This search covers 14 crystals that contain silicon. The target is a formation energy of -0.478 eV/atom, within 0.100 eV/atom, and each candidate gets its own PBE run in ABINIT. We already have the mean nearest-neighbour distance of every candidate from earlier calculations. The table shows them.

| candidate | mean nearest-neighbour distance (Å) |
|---|---|
| TiSiO4 (Pmma) | 1.6854 |
| ZrSi2GeO8 (Pm) | 1.8526 |
| Ti2Si (R-3m) | 2.4760 |
| SiSn (P3m1) | 2.5892 |
| MgSiO3 (R-3) | 1.8285 |
| MgSiO3 (C2/c) | 1.7088 |
| SiO2 (fluorite) | 1.9816 |
| CaSi2 (P4_132) | 2.6128 |
| Ru4Si3Ge (R3) | 2.4129 |
| ZrHfSi2O8 (I-4m2) | 1.7209 |
| Hf5SiN8 (R-3m) | 2.0470 |
| Si3Sn (P3m1) | 2.4509 |
| Ti2SiSnO8 (I-4m2) | 1.8214 |
| SiGe (zinc blende) | 2.4246 |

We use a trend from earlier results for crystals that contain silicon: where the mean nearest-neighbour distance is larger, the formation energy is mostly higher.

We calculate ZrSi2GeO8 first and get -2.397 eV/atom. Too low. Next is Ru4Si3Ge, whose mean nearest-neighbour distance is larger, at 2.4129 Å. The result is -0.528 eV/atom. This is the crystal we wanted. We stop here.